Which biaxial strain in the (110) plane gives InBN2 (P-4m2) a bulk modulus of 229.2 GPa, to within 0.9 GPa? We find out by calculating with PBEsol in Quantum ESPRESSO. The runs are limited to -1, -0.5, 0, +0.5 and +1 %, and nothing in between.

At 0 %, our first calculation gives 220.0 GPa. We need a higher value but can't tell the direction from one run, so we check +1 %. It gives 210.8 GPa.

If we draw a straight line through the last two points, it reaches the target near −1.00 %. We run the closest available setting, −1 %, and get 229.6 GPa. Close enough: the result sits within the tolerance, so the search ends here.